Among 11 crystals that contain selenium, we look for one whose minimum direct gap is 3.957 eV, allowing 0.100 eV. Each candidate's minimum direct gap is calculated in turn using mBJ in VASP. All structures had been relaxed with r2SCAN before the properties were calculated with a different method.

Each candidate's mean atomic mass is known already. These values are listed below.

```
candidate           mean atomic mass (u)
Zn4Te2SeS (P3m1)                      78
ZrHf2SnSe8 (I-42m)                   100
Sc2GeTe3Se (Imm2)                     89
LiAlSe2 (I-42d)                       48
Ge2SnTe2Se (Cm)                      100
Cd4SeS3 (Pm)                          78
MgSe (zinc blende)                    52
Cd5Se4S (R3m)                         91
LuVSe4 (I4_1/amd)                     90
Ge2Sb2Se5 (Cm)                        87
ZrSnPb2Se6 (Cm)                      110
```

Earlier results for crystals that contain selenium show that those with a higher mean atomic mass mostly have a smaller minimum direct gap, and we use this to guide the choice of the next candidate.

The search starts with Cd4SeS3, for which the result is 2.283 eV. The result is too low, so we pick MgSe, which has a lower mean atomic mass of 52 u. Its calculation gives 4.021 eV. The search is finished after two runs, since MgSe gives 4.021 eV and so meets the target of 3.957 eV.